The pressure is varied for MgSnO2 (P4mm). The aim is a density of 4.839 g/cm³, with a tolerance of 0.050 g/cm³. ABINIT computes each run with PBE+D3(BJ). The search is limited to the settings 0, 2, 4 and 8 GPa.

The search begins at 0 GPa. This gives 4.226 g/cm³. The value so far is too low. We know that pressure raises the density. The next setting is therefore 4 GPa. It gives 4.819 g/cm³. The target of 4.839 g/cm³ is met within the tolerance. The search stops here.